Can one of 15 crystals that contain gallium reach a formation energy of -1.08 eV/atom? A match within 0.04 eV/atom counts. We test candidates one after another with MACE-MPA-0, run in MACE. Past calculations have worked out the volume per atom for each of these crystals. The table below collects them.

| candidate | structure | volume per atom (Å³) |
|---|---|---|
| Sc2Ga5InN8 | P-42m | 12.9 |
| Al2Ga2AsN3 | R3m | 13.4 |
| Al3GaIn2Sb6 | Cm | 31.8 |
| Ga3Ni9C | P4/mmm | 11.2 |
| YAl2GaN4 | P3m1 | 12.7 |
| Ga2GeTe | R3m | 27.0 |
| GaIn3N4 | P3m1 | 15.1 |
| GaInS2 | R3m | 22.6 |
| GaB5Sb3As3 | Cm | 17.5 |
| AlGaIn2As3P | R3m | 25.7 |
| Al4GaBN6 | Cm | 10.0 |
| Ga3InAsP3 | Amm2 | 23.0 |
| Ga3InO6 | R32 | 10.8 |
| GaAlN2 | Pna2_1 | 11.2 |
| Ga4InBN6 | P3m1 | 11.3 |

The choice follows a trend seen in earlier results for crystals that contain gallium. In these crystals, the formation energy mostly rises with the volume per atom. A larger volume per atom usually means a higher formation energy.

GaIn3N4 comes first. It gives -0.06 eV/atom.

To bring the value down, we need a smaller volume per atom. Al4GaBN6 has 10.0 Å³ and gives -1.10 eV/atom.

That matches the target of -1.08 eV/atom. The search ends here, after two runs.